The mean nearest-neighbour distance of MgO (rock salt) is to be brought to 2.0749 Å, within 0.0010 Å. The required pressure is found by runs with r2SCAN, done in VASP. Calculations can be carried out at 0, 1.5, 3 and 6 GPa, and at no other settings.

A first run at 0 GPa gives 2.0974 Å.

The present value is too high. The side to search is set by a known relation: pressure usually brings the atoms closer together. Accordingly 1.5 GPa is used. It yields 2.0917 Å.

The target is placed at about 5.9 GPa by a straight line through the last two runs. The run at 6 GPa, the nearest setting, gives 2.0748 Å.

The result is close enough to 2.0749 Å, and the search is complete.